The task is to find which of 14 crystals that contain oxygen has a bulk modulus of 139.9 GPa, within 5.0 GPa. The bulk modulus is calculated for one candidate at a time with MACE-MPA-0 in MACE. The table below lists the formation energy of the candidates, taken from previous calculations.

| candidate | structure | formation energy (eV/atom) |
|---|---|---|
| LiAuIr2O6 | R3 | -0.753 |
| HfHgCO | P3m1 | -0.640 |
| Ce2HfO6 | Immm | -3.602 |
| Sc3InO6 | R3 | -3.177 |
| SiO2 | rutile | -2.776 |
| CuAg3O2 | R-3m | -0.270 |
| LuMgNO | P4/mmm | -2.303 |
| RbMgBO3 | P6_3/mmc | -2.387 |
| Mg3CdO4 | Amm2 | -2.314 |
| Hg2GePbO6 | R-3 | -0.918 |
| Ti3NO3 | R-3m | -2.545 |
| TiCdTeO2 | P4/mmm | -1.518 |
| KLi2CuO2 | I4mm | -1.399 |
| AlGaHg2O4 | P-3m1 | -1.603 |

Earlier results for crystals that contain oxygen show that those with a higher formation energy mostly have a lower bulk modulus. This trend guides the choice of candidates here.

The first calculation, for SiO2, yielded 281.1 GPa. The value lies above the target. The next calculation was for HfHgCO, which has a higher formation energy (-0.640 eV/atom), and the result was 118.3 GPa. The straight line through the two latest results met the target at a formation energy of about -0.923 eV/atom, and Hg2GePbO6, at -0.918 eV/atom, was the nearest candidate left. It gave 142.1 GPa. The result matches the target of 139.9 GPa, so this is the crystal that was looked for. The search took three runs.